The question here concerns Zn2TeSe (P3m1): for what share of Se replaced by S is its volume per atom equal to 24.538 Å³, within 0.080 Å³? I address it with PET-MAD-S 1.6, as implemented in UPET 0.3.1. Calculations are available only at the following settings: 0, 33.3, 66.7 and 100 %.

A first calculation at 33.3 % yields 25.049 Å³. As the value is too high and its dependence on the setting is not yet known, I made a second run at 66.7 %. It gives 24.495 Å³.

The result falls within the tolerance, and two runs were enough to reach it. An interpolation between the runs puts the setting for exactly 24.538 Å³ at roughly 64.1 %.